Protocol: setting the minimum direct gap of Ba2TaAlO6 (P4/mmm) through the biaxial strain in the (100) plane

For Ba2TaAlO6 (P4/mmm), the biaxial strain in the (100) plane is to be found at which the minimum direct gap comes to 3.07 eV ± 0.01 eV. Each setting is calculated with HSE06@PBE in GPAW. Before these calculations, the crystal structures had been relaxed with PBEsol. We can perform runs at -2, -1, 0, +1 and +2 %, but at no other settings.

We begin at 0 %, which yields 3.16 eV. The value is too high so far. To learn how it responds, the next run is at -1 %, giving 3.08 eV. With this the target of 3.07 eV is met within the tolerance, and the search is complete.